### Selecting from crystals that contain silicon by maximum zone-centre phonon frequency without LO shift

The question is which of 11 crystals that contain silicon reaches a maximum zone-centre phonon frequency without LO shift of 203.8 cm⁻¹, within 30.0 cm⁻¹. We answer it by calculating one candidate after the other with MACE-MPA-0 in MACE. Earlier calculations give the following values of mean nearest-neighbour distance for the candidates.

| candidate | structure | mean nearest-neighbour distance (Å) |
|---|---|---|
| NiIrSi2 | Pmn2_1 | 2.3629 |
| Y2Si3O9 | P6_3/mcm | 1.7347 |
| HfWSi4 | Amm2 | 2.5212 |
| Y3AlSi6N8O6 | Cm | 1.7707 |
| ZrTiSi3Ge | C2 | 2.6305 |
| SiGe2SnO8 | Imm2 | 1.8675 |
| LiAlSi | half-Heusler | 2.5601 |
| SiSnSe4 | Fmm2 | 2.3887 |
| Zr2SiN4 | Imma | 2.0116 |
| CuAuHg2Si2 | F222 | 2.6960 |
| SiSn | wurtzite | 2.6079 |

Among crystals that contain silicon, a larger mean nearest-neighbour distance has mostly gone together with a lower maximum zone-centre phonon frequency without LO shift in earlier results, and this guides our choice.

First we calculate Zr2SiN4 and find 659.9 cm⁻¹. Since we are above the target, we choose a crystal with a larger mean nearest-neighbour distance. LiAlSi, at 2.5601 Å, gives 346.6 cm⁻¹. The result is above the target. We therefore try CuAuHg2Si2, with a larger mean nearest-neighbour distance of 2.6960 Å, and obtain 202.3 cm⁻¹. The search is finished, since this crystal comes close enough to 203.8 cm⁻¹. It took three runs.